Question: which of these 10 films with (100) faces that contain oxygen reaches an electron affinity of 3.686 eV, within 0.080 eV? I answer it by calculating candidates one by one with LDA in the unnamed code.

I start from the mean nearest-neighbour distances found in earlier calculations, listed here for each candidate.

| candidate | crystal structure | film | mean nearest-neighbour distance (Å) |
|---|---|---|---|
| SiGeN2O(100) | P2_1 | 9.5 Å | 1.669 |
| SrLaCuO4(100) | I4mm | 3.8 Å | 2.066 |
| Sr2ZrTiO6(100) | I4/m | 8.3 Å | 2.022 |
| CeO2(100) | I4_1/amd | 6.4 Å | 2.118 |
| YBiTeO2(100) | I4mm | 3.9 Å | 2.288 |
| Bi2SeO2(100) | I4/mmm | 3.9 Å | 2.252 |
| ZrSi3O8(100) | Cmmm | 8.9 Å | 1.757 |
| Sr2HfSnO6(100) | I4/m | 5.6 Å | 2.061 |
| SiO2(100) | rutile | 8.4 Å | 1.721 |
| TiO2(100) | C2/m | 17.3 Å | 1.830 |

Earlier results for films with (100) faces that contain oxygen show that those with a larger mean nearest-neighbour distance mostly have a smaller electron affinity. I use this to choose the next candidate.

First I calculate SrLaCuO4(100): 4.581 eV. The value is too high, so the next candidate is YBiTeO2(100), with a larger mean nearest-neighbour distance of 2.288 Å. It yields 3.073 eV. The straight line through the last two results crosses the target at a mean nearest-neighbour distance of about 2.198 Å. I therefore calculate Bi2SeO2(100) (2.252 Å), which gives 3.679 eV. The result is within the tolerance, so this is the crystal I wanted.